# Matching a wanted minimum direct gap among crystals of space group C2/c that contain oxygen

We look among 12 crystals of space group C2/c that contain oxygen for a minimum direct gap of 3.287 eV, within 0.100 eV. The minimum direct gap is computed for a single candidate at a time, using PBEsol in VASP. Earlier calculations supply one number per candidate: its mean nearest-neighbour distance. The table gives these numbers.

| candidate | mean nearest-neighbour distance (Å) |
|---|---|
| Si2SnO6 | 1.67 |
| CaGe2O5 | 1.84 |
| RbSbO2 | 2.19 |
| Ta2O5 | 1.90 |
| CO2 | 1.37 |
| Mg2Te3O8 | 1.93 |
| LiMgBO3 | 1.61 |
| Sr2ScTaO6 | 2.12 |
| K2CO3 | 1.77 |
| Ba2CdO3 | 2.30 |
| ScCuSi2O6 | 1.68 |
| CaSn2O5 | 2.01 |

Earlier results for crystals of space group C2/c that contain oxygen show a pattern. Those with a larger mean nearest-neighbour distance mostly have a smaller minimum direct gap. This guides the choice of the next candidate.

We start with K2CO3. The result is 3.926 eV.

The result is above the target. We turn to a crystal with a larger mean nearest-neighbour distance: Ta2O5, at 1.90 Å. Its result is 3.287 eV.

So the search has found its crystal. It took two runs.